Goal: find the share of Te replaced by S at which Cd2TeSe (R3m) has a lattice parameter b of 4.4481 Å, within 0.0100 Å. We use PBEsol calculations in VASP. Values are available at 0, 33.3, 66.7 and 100 %. Other settings have no entries.

We start at 33.3 %. This gives 4.3728 Å. Too low. A single run gives no direction, so we try 66.7 %. The result is 4.2939 Å. A linear estimate places the target at about 1 %. So the next run is at 0 %, which gives 4.4493 Å. The result is within the tolerance, so no further run is needed.